Which of these 9 sheets that contain zirconium has an ionisation energy of 5.807 eV, within 0.030 eV? We calculate the ionisation energy with PBE in VASP, one candidate at a time. Before starting, it helps to look at what is already known. The mean nearest-neighbour distance of each candidate has been calculated before and is given below.

| candidate | mean nearest-neighbour distance (Å) |
|---|---|
| ZrPt2Se2S4 | 2.44 |
| Zr2Hf2Se5S3 | 2.61 |
| ZrHfS4 | 2.56 |
| Zr2Hf2TeSe3S4 | 2.61 |
| ZrHf2Se3S3 | 2.59 |
| Zr3Se5S | 2.66 |
| Zr3TeS5 | 2.61 |
| ZrHf2TeSe4S | 2.66 |
| ZrHf2TeSe3S2 | 2.63 |

We can use what is known about sheets that contain zirconium. In earlier results, those with a larger mean nearest-neighbour distance mostly had a lower ionisation energy, and we choose the next candidate accordingly.

The search starts at ZrHf2TeSe3S2, and the ionisation energy we obtain is 5.175 eV. Since we are below the target, we move to a smaller mean nearest-neighbour distance. The candidate is ZrHfS4 (2.56 Å), and it gives 6.426 eV. Drawing a straight line through the two latest results, we expect the target at a mean nearest-neighbour distance of about 2.59 Å. We take ZrHf2Se3S3, at 2.59 Å, and obtain 5.805 eV. This crystal is the one we were looking for, since its result lies within the tolerance of the target.